### Tuning the strain normal to the plane of TiMo3 (R-3m) by biaxial strain in the (11-20) plane

Aim: the biaxial strain in the (11-20) plane that brings the strain normal to the plane of TiMo3 (R-3m) to -2.402 %, within 0.500 %. Method: SevenNet-0 in SevenNet. I can run the calculations only at the following settings: -3, -1.5, +1.5 and +3 %.

I begin with a run at +3 % and obtain -4.022 %. The result so far is too low. Since a crystal that is stretched in a plane usually gets thinner across it, I move to +1.5 %, which gives -2.131 %.

This is within the tolerance, so I stop here. Interpolating between the runs, I would expect exactly -2.402 % at about +1.71 %.